SnSeS (Cm): which biaxial strain in the (001) plane gives a density of 5.370 g/cm³, to within 0.010 g/cm³? Calculations with PBE+D3(BJ) in VASP 6.6.1 should answer this. We are restricted to -2, -1, 0, +1 and +2 %. Any other setting cannot be run.

The first calculation, at +2 %, comes out at 5.145 g/cm³. 0 % next, because the value is too low and stretching a crystal usually lowers its density. Result: 5.271 g/cm³. Drawing a straight line through the last two points puts the target near -1.6 %. The closest setting on offer is -2 %. Result: 5.415 g/cm³. The last two runs, joined by a straight line, meet the target at roughly -1.4 %. Using -1 %, the nearest available, gives 5.341 g/cm³. Search ended without a match. The target (5.370 g/cm³) falls between the results for -2 % and -1 %, which are adjacent settings, yet both are outside tolerance. -1 % comes nearest with 5.341 g/cm³. Linear interpolation puts the target at roughly -1.4 %.